The target is an effective electron mass of 0.602 mₑ, with a tolerance of 0.020 mₑ, and the candidates are 9 crystals that contain cadmium. Their effective electron mass is calculated one by one with PW91 in GPAW 26.7.0. The crystal structures used here had been relaxed beforehand with PBEsol.

Earlier calculations give the band gap for each candidate, as shown in the following table.

| candidate | structure | band gap (eV) |
|---|---|---|
| CdCO3 | R-3c | 2.861 |
| CaZnCd2O4 | Amm2 | 0.611 |
| Zn2Cd2Se3S | Fmm2 | 0.911 |
| Sr3CdF8 | C2/m | 5.088 |
| ZnCdC2O6 | R-3 | 3.341 |
| BeCd3Se2S2 | P3m1 | 0.922 |
| ZnCd2Te3 | Imm2 | 0.828 |
| Cd4SeS3 | P-43m | 0.923 |
| ZnCdGeO4 | Pmma | 0.789 |

The choice was guided by a trend seen in earlier results for crystals that contain cadmium, namely that a larger band gap mostly comes with a larger effective electron mass.

The first calculation is made for BeCd3Se2S2 and gives 0.132 mₑ. This is too low, so a crystal with a larger band gap is tried next: ZnCdC2O6, whose band gap is 3.341 eV. It gives 0.750 mₑ. A linear estimate from the two most recent results places the target near a band gap of 2.762 eV. Among the crystals left, CdCO3, with 2.861 eV, is closest and yields 0.591 mₑ. This value meets the target within the tolerance, so this crystal is the one being looked for.